Using VASP with PBEsol, we search for the biaxial strain in the (10-10) plane that gives AlCoNi (P3m1) a maximum atomic spin moment of 0.88 μB, accepting any result within 0.01 μB of this value. Runs are available at -2.25, -1.5, -0.75 and 0 % and at no other setting.

The search opens with a run at 0 %, which gives 1.08 μB.

With the first run placed at the outermost setting and its result above the target, every remaining candidate lies on one side. The next step is −1.5 %, and it gives 0.91 μB.

Since the previous step was in the right direction but too short, we proceed to −2.25 %, where the result is 0.84 μB.

The search ends without a setting that satisfies the tolerance. Settings −2.25 % and −1.5 % are neighbours and their results enclose the target of 0.88 μB, yet both miss it by more than allowed. Interpolating linearly between them places the target near −1.82 %, while the closest actual result, 0.91 μB, belongs to −1.5 %.